We ask at which biaxial strain in the (001) plane the band gap of ZnS (zinc blende) reaches 1.877 eV, within 0.009 eV, and answer this with PBEsol calculations in PySCF. No settings other than -2, -1, 0, +1 and +2 % were considered in the runs.

The search opens with a run at -1 %, which gives 2.048 eV.

Being above the target, this result calls for a second run to fix the direction. At 0 %, the value is 2.043 eV.

The value approached the target but did not reach it. Moving on to +1 %, the result is 1.956 eV.

From a linear estimate based on the last two runs, the target should lie near +1.9 %. A run at the nearest available setting, +2 %, gives 1.874 eV.

That result is close enough to the target, so no further runs are needed. In total the search took four runs.

All runs mentioned in this section appear in the table below, listed chronologically.

| strain (%) | band gap (eV) |
|---|---|
| -1 | 2.048 |
| 0 | 2.043 |
| 1 | 1.956 |
| 2 | 1.874 |